Determination of the pressure that gives ScZn2Se3F (P-6m2) the required band gap

The aim is to find the pressure at which the band gap of ScZn2Se3F (P-6m2) reaches 1.377 eV, within 0.004 eV. This is determined by calculations with r2SCAN in GPAW. Calculations are available only at the following settings: 0, 2, 4 and 8 GPa.

The search begins at 2 GPa, where the result is 1.361 eV. Being below the target, this result calls for a second run to show the direction of change. At 0 GPa, the value is 1.333 eV.

On a linear estimate from the last two runs, the target lies near 3.1 GPa. The closest setting available is 4 GPa, and the result there is 1.380 eV. The result matches the target within the tolerance, and the workflow stops after three runs.

The following table records every run described above, in the order of execution.

```
pressure (GPa)  band gap (eV)
2                       1.361
0                       1.333
4                       1.380
```